This search went through 11 crystals that contain indium to find one with a volume per atom of 14.6 Å³, within 0.5 Å³, with the volume per atom obtained for each candidate in turn from PET-MAD-S 1.6 calculations in UPET.

The mean atomic mass of each candidate was already known and is listed below.

```
candidate           mean atomic mass (u)
LiIn2Bi (Heusler)                 111.39
GaIn2P3 (Cmcm)                     65.38
ZnIn2Pt (P4/mmm)                  122.53
Lu6InAu (Pm-3)                    170.20
Al5Ga2InN8 (P-42m)                 31.33
In6Ni3Ag (P3m1)                    97.29
Ba4Y2ScInSe10 (Cm)                 93.15
Sc3InN4 (P-43m)                    38.21
ScTaInC (P-3m1)                    88.18
InH2F (P4/mmm)                     33.96
Ga5InAs6 (P3m1)                    76.08
```

Earlier results for crystals that contain indium showed that those with a higher mean atomic mass mostly had a larger volume per atom, and this guided the choice of candidates.

First, Lu6InAu was calculated, giving a volume per atom of 24.8 Å³. That was too high, so a crystal with a lower mean atomic mass came next: In6Ni3Ag, whose mean atomic mass was 97.29 u. It gave 18.6 Å³. A straight line through the last two results put the target at a mean atomic mass of about 50.25 u. Of the candidates left, Sc3InN4 came nearest, at 38.21 u, and it gave 14.8 Å³. With this result close enough to 14.6 Å³, the search among the crystals was complete.